**Finding the biaxial strain in the (0001) plane that gives GaAlP2 (P3m1) a chosen mean nearest-neighbour distance**

We want the mean nearest-neighbour distance of GaAlP2 (P3m1) to come to 2.3821 Å, give or take 0.0020 Å, by changing the biaxial strain in the (0001) plane. Each run is a calculation with PBE in VASP 6.6.1. Only the following settings are available for runs: -2, -1, 0, +1 and +2 %.

Starting at −2 %, we find 2.3510 Å.

Here stretching a crystal usually moves its atoms apart. With the value so far too low, that places the next run at 0 %, and the result there is 2.3812 Å. We have reached the target of 2.3821 Å within the tolerance, which ends the search.